### Setting the mean nearest-neighbour distance of Al2AsP (P-4m2) by adjusting the biaxial strain in the (001) plane

Problem: find the biaxial strain in the (001) plane for which the mean nearest-neighbour distance of Al2AsP (P-4m2) is 2.428 Å, within 0.002 Å. Method: calculations with optB86b-vdW, carried out in VASP. Keep in mind that the crystal can be computed at -2.4, -1.2, 0, +1.2 and +2.4 % only.

The first run, at +1.2 %, gives 2.419 Å. The value so far is too low. Since stretching a crystal usually moves its atoms apart, the next setting to try is +2.4 %, which gives 2.429 Å. That result is close enough to 2.428 Å, and the search stops after two runs. If we interpolate between the runs, exactly 2.428 Å corresponds to about +2.28 %.